Finding the share of O replaced by S that gives a target lattice parameter a for ZnO (zinc blende)

The aim is the share of O replaced by S at which ZnO (zinc blende) has a lattice parameter a of 5.452 Å (tolerance 0.040 Å). Runs were done with SevenNet-0 in SevenNet. The setting can only take the values 0, 25, 50, 75 and 100 %.

Starting at 75 % gives 5.242 Å. The value is below target. To find the direction, a second run at 25 % gives 4.833 Å.

Wrong direction. Going to the other side, at 100 %, gives 5.451 Å. The target was 5.452 Å, and this result is within the tolerance, which ends the search.